It is to be determined at which biaxial strain in the (0001) plane the density of states near the Fermi level of Mn2Co4GeSb (R-3m) is 0.286 states/eV per atom, with a tolerance of 0.010 states/eV per atom. PBE calculations in CP2K are used for this. Before the values were calculated, the structures were relaxed with LDA. The choice of setting is confined to -3, -2, -1 and 0 %, as runs cannot be performed anywhere else.

A first run was made at -2 %, giving 0.315 states/eV per atom. The result is too high. Since one run does not show which way to go, a second run was made at -3 %, giving 0.428 states/eV per atom. The next run was made on the other side, at -1 %, because the last step had gone the wrong way. It gave 0.258 states/eV per atom. With -1 %, the closest result of 0.258 states/eV per atom is obtained, but it is not within the tolerance. The target of 0.286 states/eV per atom is enclosed by the results for the neighbouring settings -2 % and -1 %. If a straight line is drawn between these two results, the target is reached at about -1.5 %.